Calculations with SIESTA 5.4.2 at the PBEsol level are employed to determine the pressure at which the Fermi velocity of AlInSbP (Pmm2) equals 9.620 ×10⁵ m/s within 0.005 ×10⁵ m/s. It should be kept in mind that the available settings are limited to 0, 0.5, 1, 1.5 and 2 GPa.

A calculation at 0 GPa provides the starting value of 9.526 ×10⁵ m/s. A value that is too low at the very end of the range leaves only the settings on one side to be tried, and the search accordingly moved to 0.5 GPa, where the result was 9.550 ×10⁵ m/s.

Drawing a straight line through the last two points suggests roughly 1.96 GPa, so the run is made at the nearest setting, 2 GPa, which yields 9.623 ×10⁵ m/s. Since this meets the target of 9.620 ×10⁵ m/s within the tolerance, the search ended here, having required three runs in all.